The search looks among 9 crystals that contain gadolinium for one with a band gap of 2.101 eV, to within 0.200 eV. Candidates are calculated one after the other with r2SCAN in VASP. Structural relaxation was done beforehand with PBEsol, a different method from that of the calculations themselves.

The mean atomic mass of each candidate is already known and is listed below:

```json
[
  {"candidate": "Gd2AlGaO6", "structure": "R3", "mean atomic mass (u)": 50.72},
  {"candidate": "KGdTe2", "structure": "R-3m", "mean atomic mass (u)": 112.89},
  {"candidate": "GdCd", "structure": "CsCl type", "mean atomic mass (u)": 134.83},
  {"candidate": "GdCo2Ge2", "structure": "I4/mmm", "mean atomic mass (u)": 84.08},
  {"candidate": "GdZnPO", "structure": "R-3m", "mean atomic mass (u)": 67.40},
  {"candidate": "GdIn", "structure": "CsCl type", "mean atomic mass (u)": 136.03},
  {"candidate": "Gd2O3", "structure": "C2/m", "mean atomic mass (u)": 72.50},
  {"candidate": "Gd2SeO2", "structure": "P-3m1", "mean atomic mass (u)": 85.09},
  {"candidate": "Gd2O3", "structure": "P6/mmm", "mean atomic mass (u)": 72.50}
]
```

Among crystals that contain gadolinium, a higher mean atomic mass has mostly gone with a smaller band gap in earlier results, and the search uses this as a guide.

Starting with KGdTe2, the band gap comes out at 1.301 eV.

Since the value is too low, the search turns to a lower mean atomic mass, choosing Gd2SeO2 (85.09 u). It gives 2.206 eV.

With this result the target is met, and the search among the crystals is complete.